## Searching crystals of space group R3 that contain oxygen for a given band gap

Here 10 crystals of space group R3 that contain oxygen are searched for a band gap of 2.2 eV, within 0.1 eV. mBJ runs in VASP 6.6.1 take them one after another. These calculations used structures already relaxed with PBE. The mean atomic mass is already known for every candidate:

```
candidate       mean atomic mass (u)
Mg2HfGeO6                      39.57
MgZnSiGeO6                     28.64
Na3Ta2AgSb2O12                 48.71
LuAl2GaO6                      39.47
ScAlO3                         23.99
ZnCdSn2O6                      51.12
Mg2TiGeO6                      26.51
Al3GaO6                        24.67
Mg2ZrGeO6                      30.85
KLiTaNbO6                      41.59
```

Among crystals of space group R3 that contain oxygen, those with a higher mean atomic mass mostly have a smaller band gap, according to earlier results. The choice follows that.

A first run on ScAlO3 returns a band gap of 5.6 eV. The last result is above the target, so the search moves to a higher mean atomic mass. Na3Ta2AgSb2O12, with 48.71 u, gives 2.2 eV. With this result, the crystal sought is identified.